At which pressure does the volume per atom of Ti3Co3Si2Ge (P-62m) reach 12.39 Å³, within 0.04 Å³? I ran SevenNet-l3i5 calculations in SevenNet to find out. The settings we could run are 0, 3, 6 and 12 GPa. Nothing in between was computed.

At 0 GPa the result is 13.19 Å³.

The value so far is too high. Since pressure lowers the volume per atom, the next run goes to 6 GPa, which gives 12.73 Å³.

A straight line through the last two runs reaches the target at about 10.4 GPa. The nearest available setting is 12 GPa, which gives 12.36 Å³.

Good enough. The search ends here, after three runs in total.